## The in-plane stress of Nb3SnPb2O9 (P-3m1) as a function of biaxial strain in the (0001) plane: locating a target value

The aim here is to find the biaxial strain in the (0001) plane at which the in-plane stress of Nb3SnPb2O9 (P-3m1) comes to 0.693 GPa, within 0.100 GPa. Each step is a PBEsol calculation run in the unnamed plane-wave code. Calculations are available only at -1.6, -0.8, +0.8 and +1.6 %, so the answer has to be one of these settings.

Starting at +1.6 %, we find 1.960 GPa.

At present the result is too high. We know that more stretching needs more tensile stress, and this points towards +0.8 %. That setting gives 0.722 GPa. The result is therefore acceptable and no further runs are needed.